Our goal is a mean nearest-neighbour distance of 2.5459 Å, within 0.0400 Å, and the candidates are 12 crystals that contain iron. Each is calculated separately with PET-OMat-S using UPET 0.3.1.

For each candidate, the mean atomic mass is known in advance, as shown in the following table.

```
candidate,structure,mean atomic mass (u)
MnFeTe2,P-3m1,91.50
ZnFeC2O6,R-3,24.12
FeNi,Cm,57.27
Fe2Pd9Pt,P4/mmm,105.38
TaFeO4,P2_1/c,50.13
MnFe2CoNi2,P2/m,57.16
LiFePO4,R-3,22.54
FePdPt2,Pmmm,138.11
TaAl10Fe,P312,42.22
TiFe2Mo,P4/mmm,63.88
Fe5Ni3Pt2,R-3m,84.55
InFeCuMo,P4mm,82.54
```

The choice of candidates is guided by what earlier results show for crystals that contain iron, namely that those with a higher mean atomic mass mostly have a larger mean nearest-neighbour distance.

The first candidate is ZnFeC2O6, and its mean nearest-neighbour distance comes out as 1.4705 Å. Being below the target, the result points toward a higher mean atomic mass, so we calculate Fe2Pd9Pt (105.38 u) and find 2.7176 Å. A linear estimate from the last two results places the target at a mean atomic mass of roughly 94.19 u. Among those left, MnFeTe2, with 91.50 u, is nearest, and its result is 2.6497 Å. If the last two results are joined by a straight line, the target falls at a mean atomic mass of about 70.28 u. The nearest candidate still available is TiFe2Mo, at 63.88 u, with a result of 2.5339 Å. This is within the tolerance around the target of 2.5459 Å, so the crystal sought has been found.